This section follows a search for the share of Ge replaced by Sn that gives Si4Ge5C3 (Cm) a volume per atom of 16.6 Å³, within 0.2 Å³, the volume per atom being calculated with PBE in SIESTA. The calculations, however, can be carried out only at the settings 0, 20, 60, 80 and 100 %, and the answer must therefore be sought among these values.

At 20 %, the starting point, the result is 17.3 Å³. The value so far lies above the target, but one run alone does not reveal the direction in which to move, so a second is made at 0 %, giving 16.6 Å³. With this value inside the tolerance, the search comes to an end.